### Determination of the biaxial strain in the (0001) plane at which WMo3Te7Se (P3m1) attains a target density

For WMo3Te7Se (P3m1), the biaxial strain in the (0001) plane giving a density of 7.899 g/cm³, with a tolerance of 0.020 g/cm³, was searched for. The calculations were carried out at the rVV10 level using the unnamed code. For this search, computations are limited to the settings -1.5, -0.75, 0, +0.75 and +1.5 %.

Initially, 0 % was used, and 7.718 g/cm³ was obtained. A value that is too low has been obtained up to this point. Since stretching a crystal usually lowers its density, the setting -0.75 % is selected next, and the result is 7.801 g/cm³. The last two results, joined by a straight line, place the target at about -1.64 %. At -1.5 %, the nearest setting available, 7.887 g/cm³ was obtained. This lies within the tolerance, and the search is ended.